The aim is to find the pressure at which Na2MgC2O6 (R-3) has an effective electron mass of 1.24 mₑ to within 0.01 mₑ, using PBE in CP2K. We can carry out calculations at 0, 2.5, 5 and 7.5 GPa, and at no other settings.

We started at 0 GPa, which gives 1.17 mₑ.

The opening run used the end setting and fell short. Only one side of the range is left to try, so the next run uses 5 GPa, giving 1.24 mₑ. This is close enough to 1.24 mₑ, and the search ends after two runs.